Selection of a crystal with a target minimum direct gap from crystals of space group Fd-3m

A minimum direct gap of 2.88 eV, within 0.10 eV, was sought among 11 crystals of space group Fd-3m by calculating one candidate at a time with PBEsol in SIESTA 5.4.2. Earlier calculations have provided the volume per atom for each candidate. These values are given below.

| candidate | volume per atom (Å³) |
|---|---|
| Si3N4 | 8.368 |
| AlTlO2 | 16.170 |
| RbAlO2 | 16.451 |
| PtS2 | 20.305 |
| CsAlO2 | 16.875 |
| SnS2 | 23.530 |
| GeO2 | 21.531 |
| LiReO4 | 13.774 |
| Ta2Cd2O7 | 12.701 |
| HfS2 | 21.971 |
| CO2 | 10.674 |

In the search, use was made of the tendency, seen in earlier results for crystals of space group Fd-3m, of a larger volume per atom to go mostly with a smaller minimum direct gap.

The search was begun with CsAlO2, for which 4.33 eV was obtained.

This result is too high, so a candidate with a larger volume per atom was taken next: HfS2, with a volume per atom of 21.971 Å³. It gave 0.34 eV.

The two most recent results, joined by a straight line, point to a volume per atom of roughly 18.727 Å³. PtS2, with 20.305 Å³, is the nearest remaining candidate, and its calculation gave 1.34 eV.

The search for a crystal with a target of 2.88 eV ended without success. It was inferred from the results and from the guiding rule that the volume per atom of such a crystal should lie between 16.875 Å³ and 20.305 Å³. No untried candidate was available in this range, and the closest result recorded was CsAlO2's, at 4.33 eV.